### The strain along [0001] under uniaxial stress that gives CdSn3S4 (R-3m) a chosen transverse strain

The target is a transverse strain of -1.084 % for CdSn3S4 (R-3m), within 0.100 %. The setting to vary is strain along [0001] under uniaxial stress. Each run uses PET-MAD-S 1.6 in UPET 0.3.1. The settings at which a calculation may be performed are restricted to -3, -1.5, +1.5 and +3 %.

At +1.5 %, the first run yields -0.569 %. So far the result was too high. It is known that a crystal that is stretched in one direction usually shrinks across it. That pointed to +3 % as the next setting. The run gave -1.085 %. This is within the tolerance. The search ends here.